For CaBe2CS (P3m1), the biaxial strain in the (0001) plane is sought at which the minimum optical phonon frequency equals 163 cm⁻¹ to within 1 cm⁻¹. Each run uses PBE in VASP 6.6.1. The available settings are limited to 0, +1.2, +2.4 and +3.6 %.

At 0 %, the first run yields 175 cm⁻¹. With the extreme setting already giving too high a value, only settings in one direction are left to test. Next is +2.4 %, with a result of 169 cm⁻¹. The target is not yet reached in this direction. At +3.6 %, further on, the value is 164 cm⁻¹. The result lies within the tolerance, so the search stops here.

The complete sequence of runs described above is given in the following table.

| strain (%) | min. optical phonon at Γ (cm⁻¹) |
|---|---|
| 0 | 175 |
| 2.4 | 169 |
| 3.6 | 164 |